### Which of the crystals of space group I-4m2 has the wanted minimum optical phonon frequency

I want to find, among 13 crystals of space group I-4m2, one with a minimum optical phonon frequency of 87.7 cm⁻¹ within 4.0 cm⁻¹. Each candidate is calculated separately with PET-OMat-S in UPET. From earlier calculations, the candidates have the following bulk moduli.

| candidate | bulk modulus (GPa) |
|---|---|
| CoPdB2 | 233.65 |
| Al2GaAsN2 | 119.00 |
| AlGa4As3P2 | 66.01 |
| Ge4C | 83.94 |
| Si7Ge3 | 77.36 |
| LaCoPdSi2 | 113.13 |
| Al2CuAsTe2 | 56.29 |
| Al2InAs2P | 64.43 |
| Zn4CdSe3S2 | 57.60 |
| AlIn2Sb3 | 39.80 |
| MgCd4S5 | 53.83 |
| YCoAgB2 | 150.90 |
| Be2Cd3TeS4 | 60.55 |

I choose using a trend from earlier results for crystals of space group I-4m2: where the bulk modulus is higher, the minimum optical phonon frequency is mostly higher as well.

The first candidate is Ge4C. Its minimum optical phonon frequency is 58.7 cm⁻¹.

Too low. I move to a higher bulk modulus and choose Al2GaAsN2 (119.00 GPa), which gives 127.2 cm⁻¹.

I draw a straight line through the last two results. It meets the target at a bulk modulus near 98.78 GPa, so I take LaCoPdSi2, with 113.13 GPa, and get 125.5 cm⁻¹.

I made three runs in total. Taken together with the guiding rule, they narrow the bulk modulus of the wanted crystal to the range between 83.94 GPa and 113.13 GPa. Among the candidates still untried, none has a bulk modulus there, so I end the search without a result. The closest value was 58.7 cm⁻¹, for Ge4C.